Consider Sb2S3 (single layer). Calculations with PBEsol in GPAW are used to find the share of S replaced by Se at which its mean nearest-neighbour distance equals 2.6324 Å, to within 0.0070 Å. In this exercise the calculations can be carried out only at the settings 0, 16.7, 50, 83.3 and 100 %, so the answer must be chosen from among these values.

A first calculation at 16.7 % yields 2.5082 Å. That lies too low, but with only one result we cannot yet tell which way to move. A second run at 0 % gives 2.4900 Å. That step made things worse, so the next setting, 50 %, lies on the other side. It gives 2.5519 Å.

Since the last step helped but fell short, we go on to 83.3 %, which gives 2.6019 Å. The last step went the right way but not far enough, so we continue further to 100 %. This gives 2.6294 Å. That settles it: 100 % gives 2.6294 Å, which meets the target of 2.6324 Å after five runs.